Which of these 11 crystals that contain tin has a minimum direct gap of 1.472 eV, within 0.070 eV? I answered this with rVV10 calculations in the unnamed plane-wave code, one candidate after another.

I list the formation energy of each candidate here, as known from earlier calculations.

| candidate | structure | formation energy (eV/atom) |
|---|---|---|
| SnSeS | P2/m | −0.3934 |
| GeSnBi4Te8 | P-1 | −0.2179 |
| Ba3Ti2SnO9 | Cmm2 | −3.0296 |
| SnPbCl4 | P4/nmm | −1.2026 |
| ZnSnTe2 | P-6m2 | −0.1527 |
| Ge7SnO8 | Cm | −1.2994 |
| CdSn5S6 | Cmm2 | −0.4621 |
| Sn3SeS5 | R3 | −0.4617 |
| BeSnS2 | P-6m2 | −0.6707 |
| GeSnTeSe | Pm | −0.2534 |
| Cu2SnCl6 | R-3 | −0.8895 |

For crystals that contain tin, earlier results suggest that the minimum direct gap is mostly smaller when the formation energy is higher. I pick the next candidate with this in mind. The first candidate is GeSnBi4Te8, and its minimum direct gap comes out as 0.411 eV. The result is too low. Next is Ge7SnO8, whose formation energy is lower at −1.2994 eV/atom, and it gives 1.511 eV. This is the crystal I was looking for.